Finding a crystal with a chosen ionisation energy among films that contain cadmium

Which of 8 films that contain cadmium has an ionisation energy of 6.33 eV, within 0.05 eV? We calculate the ionisation energy one candidate at a time with optB86b-vdW in VASP 6.6.1. The calculations start from structures that had already been relaxed with PBEsol.

Earlier calculations provide the band gap for every candidate, as summarised below.

| candidate | crystal structure | film | band gap (eV) |
|---|---|---|---|
| ZnCd4Se2S3(100) | Imm2 | 6.2 Å | 1.7 |
| ZnCdSeS(11-20) | R3m | 12.0 Å | 1.4 |
| CdPbSeS(11-20) | R3m | 6.1 Å | 2.0 |
| HgCdTe2(11-20) | P3m1 | 4.6 Å | 1.8 |
| CdPbTe2(11-20) | R-3m | 8.8 Å | 0.5 |
| MgCd2S3(11-20) | P3m1 | 4.1 Å | 2.5 |
| CaCd2Sb2(10-11) | P-3m1 | 14.2 Å | 0.4 |
| Cd2SeS(11-20) | P3m1 | 8.4 Å | 1.7 |

Previous results for films that contain cadmium suggest that their ionisation energy mostly rises with the band gap, being higher where the band gap is larger. This relation guided which candidates were tried.

1. The search starts with ZnCdSeS(11-20), for which the ionisation energy is 5.77 eV.
2. Since the result lies below the target, we turn to a crystal with a larger band gap, namely CdPbSeS(11-20) (2.0 eV), which yields 5.31 eV.
3. The result for CdPbSeS(11-20) runs against the rule of thumb and away from the target, indicating that the band gap does not fully determine it. The search proceeds. Since the result lies below the target, we turn to a crystal with a larger band gap, namely MgCd2S3(11-20) (2.5 eV), which yields 6.31 eV.

This is the crystal that was sought, and the search ends here.